Using PBE in VASP, I searched 13 films with (11-20) faces for an ionisation energy of 6.550 eV, within 0.070 eV, one calculation at a time. All structures were first relaxed with PBEsol, and the calculations start from those. For each candidate, the band gap is known from earlier calculations. Here are the values.

| candidate | crystal structure | film | band gap (eV) |
|---|---|---|---|
| In2SbN(11-20) | R3m | 3.9 Å | 0.970 |
| ZnS(11-20) | wurtzite | 3.8 Å | 3.186 |
| La2ScAlO6(11-20) | R-3 | 8.3 Å | 3.633 |
| KBiS2(11-20) | R-3m | 12.3 Å | 1.846 |
| GeSnSeS(11-20) | R3m | 8.0 Å | 0.792 |
| Al3AsP2(11-20) | P3m1 | 7.8 Å | 1.254 |
| Al2GaP3(11-20) | P3m1 | 7.7 Å | 1.323 |
| AlTlSeS(11-20) | R3m | 5.5 Å | 2.104 |
| AlInAs2(11-20) | R3m | 8.3 Å | 1.175 |
| AlBP2(11-20) | P3m1 | 13.9 Å | 0.430 |
| BN(11-20) | wurtzite | 5.1 Å | 3.923 |
| CaScTlN2(11-20) | R3m | 6.8 Å | 1.349 |
| Pb2SeS(11-20) | R-3m | 8.5 Å | 1.183 |

To pick the next candidate, I leaned on a pattern seen in earlier results for films with (11-20) faces: where the band gap is larger, the ionisation energy is mostly higher as well.

The first candidate is ZnS(11-20), and its ionisation energy comes out as 6.264 eV. Falling short of the target, I turned to a crystal with a larger band gap, La2ScAlO6(11-20) at 3.633 eV. It gives 5.854 eV. With La2ScAlO6(11-20), the value went the wrong way despite the rule of thumb. Clearly the band gap is not the whole story, and the search continues. Falling short of the target, I turned to a crystal with a larger band gap, BN(11-20) at 3.923 eV. It gives 6.556 eV. That value is what I was looking for, so the search ends with this crystal.